## Finding the uniaxial strain along z that gives GaN (zinc blende) a chosen pressure

This section searches for the uniaxial strain along z that gives GaN (zinc blende) a pressure of 5.2 GPa, within 0.4 GPa, using PBEsol in the unnamed plane-wave code. Calculations are available only at the following settings: -3, -2.5, -2, -1.5, -1, -0.5, +0.5, +1, +1.5, +2, +2.5 and +3 %.

A first run at -2 % yields 4.0 GPa. The next run uses -3 %. It was chosen because the value so far is too low and because stretching a crystal lowers the pressure in it. The result is 6.1 GPa. From a straight line through the last two points, the target should lie near -2.57 %. The nearest setting we can use is -2.5 %, and it gives 5.0 GPa. With that, the target is reached within the tolerance and the workflow stops.